We look for the biaxial strain in the (001) plane that brings the mean nearest-neighbour distance of LuZn (CsCl type) to 2.9958 Å, allowing a deviation of 0.0010 Å. Each run uses r2SCAN in VASP. Calculations can only be carried out at the following settings: -2.4, -1.6, -0.8 and 0 %.

The search begins with a run at 0 %, which gives 3.0023 Å. The value so far is too high. Since stretching a crystal usually moves its atoms apart, the next setting to try is −0.8 %, which gives 2.9954 Å. That result is close enough to 2.9958 Å, and the search stops after two runs. Interpolated between the runs, the value would equal 2.9958 Å at about −0.754 %.